The biaxial strain in the (0001) plane giving TiSnS4 (P-3m1) a volume per atom of 20.09 Å³ (within 0.03 Å³) is sought. Each run uses LDA in SIESTA. Runs are available only at 0, +0.8, +1.6 and +2.4 %.

Start at +2.4 %. Result: 20.29 Å³.

Because stretching a crystal usually gives it more volume, a value that is too high calls for a step toward +1.6 %. Run at +1.6 %: 20.10 Å³. This is within the tolerance around the target of 20.09 Å³, so the search ends here after two runs.